### Screening crystals that contain antimony for a wanted maximum zone-centre phonon frequency without LO shift

The question is which of 11 crystals that contain antimony reaches a maximum zone-centre phonon frequency without LO shift of 174 cm⁻¹, to within 5 cm⁻¹. Each candidate is calculated in turn using rVV10 in the unnamed code.

Values of bulk modulus from earlier calculations are collected for all candidates in the following table.

| candidate | structure | bulk modulus (GPa) |
|---|---|---|
| Sb2As2S3 | R-3m | 41 |
| VSbS4 | P-6m2 | 40 |
| NiSbS3 | C2/m | 61 |
| Ga4BiSb3 | I4mm | 31 |
| GeBi3SbTe7 | P3m1 | 36 |
| Sb4Te4SeS | P2/m | 36 |
| NbSbSe4 | P-6m2 | 38 |
| Bi5SbTe7Se2 | P3m1 | 35 |
| Bi2Sb2S3 | R-3m | 41 |
| Sc2GeSb2Te7 | P3m1 | 37 |
| GeSb2Se4 | R3m | 39 |

The choice was guided by earlier results for crystals that contain antimony, among which those with a higher bulk modulus mostly also have a higher maximum zone-centre phonon frequency without LO shift.

1. VSbS4 is calculated first, with a result of 346 cm⁻¹.
2. This is too high, so a crystal with a lower bulk modulus is next: Ga4BiSb3, whose bulk modulus is 31 GPa. It gives 173 cm⁻¹.

The result matches the target of 174 cm⁻¹ within the tolerance, so this crystal is the one sought.